To find the share of Au replaced by Ga at which the lattice parameter a of AuSn (NiAs type) comes to 4.373 Å (within 0.002 Å), I ran PET-MAD-S 1.6 calculations in UPET. As for the grid, it covers 0, 6.25, 12.5 and 25 % and nothing in between, since no other settings could be run.

At 25 %, the first calculation comes out at 4.401 Å. With the first run at the end of the range already too high, the search could only move one way. Running 12.5 % gave 4.374 Å. This one is within tolerance: 4.374 Å at 12.5 %. That makes two runs in all.